### Picking one of the crystals that contain titanium by its maximum zone-centre phonon frequency without LO shift

Take 11 crystals that contain titanium. We look for a maximum zone-centre phonon frequency without LO shift of 359 cm⁻¹, with a tolerance of 10 cm⁻¹. We calculate one crystal after another with PET-OMat-S in UPET 0.3.1. Earlier calculations already give the mean nearest-neighbour distance for each candidate. The table shows them.

```json
[
  {"candidate": "Zr3Ti3SiGe2", "structure": "P-62m", "mean nearest-neighbour distance (Å)": 2.6899},
  {"candidate": "TiAl2", "structure": "fluorite", "mean nearest-neighbour distance (Å)": 2.6865},
  {"candidate": "TiAlCoRh", "structure": "P4mm", "mean nearest-neighbour distance (Å)": 2.5678},
  {"candidate": "Ca2TiMoO6", "structure": "P4/mmm", "mean nearest-neighbour distance (Å)": 2.1004},
  {"candidate": "TiWN", "structure": "P3m1", "mean nearest-neighbour distance (Å)": 2.0961},
  {"candidate": "Ti4C3N", "structure": "Pm-3m", "mean nearest-neighbour distance (Å)": 2.1565},
  {"candidate": "Zr3Hf2Ti3Si8", "structure": "Pmm2", "mean nearest-neighbour distance (Å)": 2.6594},
  {"candidate": "ZrHf2TiSi4", "structure": "Pmmm", "mean nearest-neighbour distance (Å)": 2.6806},
  {"candidate": "Ti4CoPt3Si8", "structure": "Pm", "mean nearest-neighbour distance (Å)": 2.4325},
  {"candidate": "TiVSi2", "structure": "Pmmm", "mean nearest-neighbour distance (Å)": 2.5516},
  {"candidate": "TiAlCoPt", "structure": "P4mm", "mean nearest-neighbour distance (Å)": 2.6072}
]
```

Earlier results give us a hint for crystals that contain titanium. Those with a larger mean nearest-neighbour distance mostly have a lower maximum zone-centre phonon frequency without LO shift. We let this guide the choice. Take Ti4C3N first. It gives 595 cm⁻¹. Too high. We move to TiAlCoPt, whose mean nearest-neighbour distance is larger at 2.6072 Å. That gives 348 cm⁻¹. Fit a line through the two latest results. It suggests a mean nearest-neighbour distance of roughly 2.5871 Å. Among the rest, TiAlCoRh is closest with 2.5678 Å. That gives 368 cm⁻¹. That is close enough to the target. This crystal is the one, and it took three runs to find.